To identify which of 9 crystals of space group Immm has a maximum zone-centre phonon frequency without LO shift of 430 cm⁻¹ within 10 cm⁻¹, we compute the maximum zone-centre phonon frequency without LO shift of individual candidates sequentially with MACE-MPA-0 in MACE 0.3.16. Earlier calculations provide the volume per atom for every candidate, as summarised in the following table.

| candidate | volume per atom (Å³) |
|---|---|
| In3Ni | 21.7 |
| HfTiTa2O8 | 11.9 |
| Nb2PtSi2 | 15.2 |
| ZrTa4C5 | 11.5 |
| Co2Ni3Si10 | 13.2 |
| Mg4ZnO5 | 9.7 |
| TaNbS5 | 25.2 |
| ZrTiGe2S8 | 20.6 |
| CaS2 | 23.7 |

The choice of the next candidate is informed by earlier results for crystals of space group Immm, in which the maximum zone-centre phonon frequency without LO shift tends to be lower where the volume per atom is larger.

The first candidate is ZrTiGe2S8, with a calculated maximum zone-centre phonon frequency without LO shift of 360 cm⁻¹. With the result too low, Nb2PtSi2 is selected for its smaller volume per atom (15.2 Å³). Its calculated value is 437 cm⁻¹. With this result, the desired crystal has been found after two runs in total.